Which of 9 crystals of space group P3m1 had a minimum direct gap of 2.8 eV, within 0.1 eV? To find out, we calculated the minimum direct gap of one candidate at a time, using r2SCAN+SOC in the unnamed code. All structures had been relaxed with r2SCAN before we ran the calculations described here. Before starting, we collected the known mean atomic mass of each candidate in a table.

| candidate | mean atomic mass (u) |
|---|---|
| Si7SnC8 | 25.7 |
| MgHgTe2 | 120.0 |
| Al6Sb2AsP3 | 47.8 |
| Mg2Zn2TeS3 | 50.4 |
| Cd4TeSe3 | 101.8 |
| HgGeS | 101.8 |
| Sr3SiS | 64.6 |
| Y3Sc2InN6 | 46.3 |
| Ca3SiS | 36.1 |

Our choice was guided by earlier results for crystals of space group P3m1. In those, a higher mean atomic mass had mostly come with a smaller minimum direct gap.

As the first candidate we took Y3Sc2InN6. The result was 1.5 eV.

Too low. We moved to a crystal with a lower mean atomic mass and chose Si7SnC8, at 25.7 u. Its result was 2.9 eV.

That was close enough, and we had found the crystal we were after.